The search covers 9 crystals of space group P2/m, with a target density of states near the Fermi level of 0.308 states/eV per atom and a tolerance of 0.030 states/eV per atom. The density of states near the Fermi level of one candidate at a time is calculated with AM05 in VASP 6.6.1. The calculations used structures previously relaxed with PBEsol.

The mean atomic mass of each candidate is already known and is listed below.

```
candidate   mean atomic mass (u)
AgAuRh2                   127.66
HfNbMo2N4                  64.92
AuBiTe4                   152.72
Ni2AgAu                   105.56
MnFeCo3Pd3                 75.86
AgAuPt2                   173.75
ZrHfMo2N4                  64.71
HfTiMo2N4                  59.29
FeCoNiPd                   69.97
```

As a guide, earlier data on crystals of space group P2/m show that the density of states near the Fermi level is mostly higher for those whose mean atomic mass is higher. The calculation for MnFeCo3Pd3, chosen first, gives a density of states near the Fermi level of 0.975 states/eV per atom. The result is too high. The next candidate, HfTiMo2N4, has a lower mean atomic mass (59.29 u) and gives 0.332 states/eV per atom. This lies inside the tolerance, which identifies this crystal as the one sought.